Matching the minimum optical phonon frequency of TeSO6 (R-3) to a target by changing the pressure

The aim is to find the pressure at which TeSO6 (R-3) has a minimum optical phonon frequency of 253.8 cm⁻¹, to within 0.6 cm⁻¹. Calculations use PBEsol in VASP 6.6.1. Runs are possible only at 0, 1.5, 3 and 4.5 GPa.

First run: 0 GPa, giving 242.3 cm⁻¹. The first run used a setting at one end of the range. Its result was too low. Only settings on one side remain, so the next run uses 3 GPa. It gives 250.1 cm⁻¹. From a straight line through the last two points, the target lies at about 4.4 GPa. The run at 4.5 GPa gives 253.5 cm⁻¹. This lies within the tolerance. The search stops here, after three runs.